### Worked example: searching crystals that contain aluminium for a given band gap

Problem: which of 14 crystals that contain aluminium has a band gap of 2.53 eV, within 0.20 eV? The band gap is calculated for one candidate at a time with HSE06@PBE in GPAW 26.7.0. Before these calculations, all structures were relaxed with a different method, PBEsol. The candidates, with their known mean atomic mass, are:

```
candidate    structure  mean atomic mass (u)
Al3BAs4          P-43m                 48.93
Al5GaAs6            Cm                 54.51
AlGaSbN3            Cc                 43.41
Al3GaSb4          P3m1                 79.71
AlGa2BP4            Pm                 37.64
GaAl3N4             Cc                 25.84
Sr2TaAlO6         I4/m                 47.92
Al2Ga9InN12         Cm                 40.18
Al5Sb3AsP           Cm                 60.61
Al2GaInP4        P-42m                 45.30
AlGa5As6          Pmm2                 68.76
Al2SbAs           P3m1                 62.66
GaAlN2            R-3m                 31.18
Na5AlSe2S2        P2_1                 36.40
```

Among crystals that contain aluminium, earlier results show that the band gap is mostly smaller where the mean atomic mass is higher. This rule guides the search.

1. To start, we take Al3GaSb4, which gives 1.07 eV.
2. To bring the value up, the next candidate has a lower mean atomic mass: Al2SbAs (62.66 u). It returns 0.95 eV.
3. Against the rule of thumb, the result for Al2SbAs moved away from the target, so mean atomic mass is not all that counts. The search continues. As the value falls short of the target, the next candidate should have a lower mean atomic mass. This is Al2GaInP4, at 45.30 u, which gives 2.32 eV.
4. From a linear estimate, the target corresponds to a mean atomic mass near 42.64 u. The closest remaining crystal is AlGaSbN3, at 43.41 u, and its result is 2.40 eV.

That result matches the target of 2.53 eV, and the search stops after four runs.